## Finding the share of In replaced by Ga that gives In2O3 (R-3c) a target band gap

This section searches for the share of In replaced by Ga at which In2O3 (R-3c) has a band gap of 2.14 eV, within 0.08 eV. The runs use PBEsol in Quantum ESPRESSO 7.5. At present, the runs are limited to 0, 25, 50, 75 and 100 %.

At 50 %, the starting run gives 1.72 eV. The value is below the target. With only one run, the direction is not yet known, so 100 % is tried next and gives 2.75 eV. Drawing a straight line through the last two results puts the target near 70 %. The closest setting on offer, 75 %, gives 2.16 eV. Since this lies within the tolerance of the target, no further runs are needed.